This search aims to identify, among 12 films that contain gold, one whose maximum atomic spin moment equals 4.0 μB within 0.1 μB. The maximum atomic spin moment of each candidate is computed individually with PBEsol in Quantum ESPRESSO.

The following table gives, for each candidate, the density of states near the Fermi level taken from earlier calculations.

```
candidate        crystal structure                     film  DOS within 0.2 eV of the Fermi level (states/eV per atom)
InCo2Au(100)                     –   7 Å, Co at the surface                                                      1.587
Ni3AuPd(100)                     –   7 Å, Au at the surface                                                      1.663
NiAu3Pd2(11-20)                  –   8 Å, Ni at the surface                                                      0.898
MnAu2(110)                  I4/mmm                    9.4 Å                                                      0.499
Ni2Au(111)                       –   7 Å, Ni at the surface                                                      2.194
CoAu(111)                        –   8 Å, Au at the surface                                                      0.399
Fe2CoAu(110)                  Pmmm                    8.5 Å                                                      0.968
Fe2Au(111)                       –   7 Å, Fe at the surface                                                      1.518
Mn2AuIr(110)                P4/mmm                    7.9 Å                                                      1.083
Ni2AuPt(110)                     –   8 Å, Au at the surface                                                      1.406
BaMnAu2(110)                P4/mmm                    9.7 Å                                                      0.673
NiAgAu(0001)                     –  14 Å, Ni at the surface                                                      1.286
```

The choice of the next candidate is guided by earlier results for films that contain gold, in which a higher density of states near the Fermi level is mostly accompanied by a smaller maximum atomic spin moment. The first candidate is Fe2Au(111), with a calculated maximum atomic spin moment of 3.0 μB. As the value is too low, a candidate with a lower density of states near the Fermi level is selected, namely Mn2AuIr(110), with 1.083 states/eV per atom. Its result is 3.8 μB. From the last two results, a straight line gives a density of states near the Fermi level of about 0.974 states/eV per atom as the estimate for the target. The candidate closest to it among those remaining is Fe2CoAu(110) (0.968 states/eV per atom), for which the calculation gives 2.8 μB. The result for Fe2CoAu(110) departs from the expected trend and lies further from the target. This indicates that the density of states near the Fermi level alone does not govern the outcome. The search proceeds nonetheless. To bring the result up, a candidate with a lower density of states near the Fermi level is needed. The next calculation is for MnAu2(110), with a density of states near the Fermi level of 0.499 states/eV per atom, and gives 4.0 μB. This lies within the tolerance, and the crystal is accordingly the one being looked for.